We run GPAW with PBE+D3(BJ) on Ti2TeSe3 (P3m1) and change the share of Se replaced by S until the lattice parameter c lands on 12.3938 Å, within 0.0200 Å. The runs are limited to 0, 33.3, 66.7 and 100 %, and nothing in between.

We start at 33.3 % and get 12.5392 Å. That is too high, and one run doesn't tell us which way to go, so we try 100 % next, which gives 12.2075 Å. If we draw a straight line through the last two points, it reaches the target near 63 %. We run the closest available setting, 66.7 %, and get 12.3931 Å. Close enough: the result sits within the tolerance, so the search ends here.